Among 8 crystals that contain zinc, the aim was to find one with a formation energy of -1.2356 eV/atom within 0.0400 eV/atom. The formation energy was calculated for one candidate at a time with PBEsol in the unnamed code. Known values of the mean atomic mass for all candidates were as follows.

<table>
<tr><th>candidate</th><th>structure</th><th>mean atomic mass (u)</th></tr>
<tr><td>Mg3ZnTe2Se2</td><td>C2</td><td>68.93</td></tr>
<tr><td>ZnCd3Te4</td><td>P3m1</td><td>114.13</td></tr>
<tr><td>ZnAu2SnS4</td><td>I-42m</td><td>88.28</td></tr>
<tr><td>Zn3Be2SeS4</td><td>R3m</td><td>42.14</td></tr>
<tr><td>ZnCd2Se3</td><td>Cc</td><td>87.85</td></tr>
<tr><td>Mg3ZnS4</td><td>P-43m</td><td>33.32</td></tr>
<tr><td>ZnSnF6</td><td>R-3</td><td>37.26</td></tr>
<tr><td>Mg2ZnCd3Te6</td><td>P31m</td><td>101.40</td></tr>
</table>

For crystals that contain zinc, previous results indicated that a higher mean atomic mass was mostly accompanied by a higher formation energy. This trend was used to choose the next candidate.

Starting with Zn3Be2SeS4, we obtained -0.8430 eV/atom. Since the value exceeded the target, the next candidate had a lower mean atomic mass. This was Mg3ZnS4 (33.32 u), which gave -1.2618 eV/atom. With this result, the crystal that was looked for had been found.